Tuning the volume per atom of NaHO (P2_1/m) by strain along [100] under uniaxial stress

Calculations with PBE, performed in VASP, are used to determine the strain along [100] under uniaxial stress at which NaHO (P2_1/m) attains a volume per atom of 11.079 Å³, within 0.007 Å³. Results may be obtained at -3, -2, -1 and 0 %, but not at intermediate or other settings.

A first calculation at 0 % gives a value of 11.229 Å³.

At this stage the result was too high. It is known that stretching a crystal usually gives it more volume. Accordingly, the search moved to −1 %, where the calculated value was 11.174 Å³.

A linear estimate from the last two runs places the target near −2.7 %. The closest available setting is −3 %, which gives 11.080 Å³.

This result lies within the tolerance, and the search ended.